Search for the share of As replaced by P that brings the bulk modulus of AlAs (zinc blende) to 76.37 GPa, within 0.80 GPa. The values are calculated with PET-OMAD-S in UPET. The set of possible settings is fixed. It consists of 0, 25, 50, 75 and 100 %.

The first run is at 100 %. It gives 82.77 GPa. A value that is too high at an end setting leaves one direction open. The search takes that direction. 50 % gives 75.93 GPa. The tolerance is met. The search stops here. By interpolation, the value would be exactly 76.37 GPa at about 53.2 %.